Using PBEsol in the unnamed code, we searched for the pressure at which V (diamond) has a volume per atom of 18.35 Å³, within 0.20 Å³. Only 0, 1.5, 3 and 7.5 GPa are available as settings for the runs.

At 7.5 GPa, the result is 16.02 Å³. The current result is too low. Because pressure lowers the volume per atom, the search moved to 3 GPa, which gave 18.42 Å³. The target was 18.35 Å³, and this result is within the tolerance. The search ended after two runs.